For VRu (CsCl type), the question is which biaxial strain in the (001) plane brings the volume per atom to 13.231 Å³, within 0.010 Å³. Runs with r2SCAN in VASP settle it. For this question the available settings are -2, -1, 0, +1 and +2 %, and the answer must be drawn from among them.

At 0 %, the starting point, the result is 13.363 Å³. It helps here to recall that stretching a crystal usually gives it more volume. The value obtained so far is too high, so the next run uses -1 %, on the side this indicates, and yields 13.264 Å³. We moved the right way, though not far enough, and so continue to -2 %, which yields 13.228 Å³. This is close enough to the target, and no further run is needed.